Let's find which of 11 single layers reaches an effective hole mass of 0.69 mₑ, within 0.09 mₑ. The effective hole mass of each candidate comes from PBE in GPAW 26.7.0, one at a time. The structures weren't relaxed again. They had been relaxed with PBEsol before. From earlier calculations, we already know the band gap of each candidate:

| candidate | band gap (eV) |
|---|---|
| Al2GaIn3Se6 | 2.02 |
| GaIn2Sb3Se9 | 0.74 |
| Sb2Te2S | 0.88 |
| HgSbS3 | 1.28 |
| GaIn2Sb3S9 | 1.05 |
| NaBiCl4 | 2.85 |
| Hf2SnS6 | 1.02 |
| ZrPtSn2Se4S4 | 0.63 |
| Ge5SnSe3O3 | 1.54 |
| As2S3 | 1.97 |
| ScSbSe3 | 1.21 |

Among single layers, a larger band gap has mostly gone with a larger effective hole mass in earlier results, so we can use the band gap as a guide.

The first candidate is Hf2SnS6, which gives 0.37 mₑ. The result is below the target, so we pick a crystal with a larger band gap, namely HgSbS3 at 1.28 eV, and get 0.46 mₑ. Fitting a straight line through the last two results gives a band gap near 1.94 eV. We pick As2S3, at 1.97 eV, the nearest one left, and get 0.64 mₑ. This is close enough to the target of 0.69 mₑ, so the search can stop with this crystal.